The task is to find the biaxial strain in the (001) plane at which the minimum direct gap of SiO2 (C2/c) reaches 6.612 eV, to within 0.010 eV. Calculations with r2SCAN+D3(BJ) in VASP are used to answer it. All structures were first relaxed at the r2SCAN level. Runs are limited to 0, +0.75, +1.5 and +2.25 %, and no intermediate settings are available.

At 0 % the result is 6.702 eV.

Because the first setting was at the edge of the range and its value was too high, the remaining settings all lie in one direction. +0.75 % follows and returns 6.612 eV.

The result is within tolerance of the target of 6.612 eV, and the search closes here.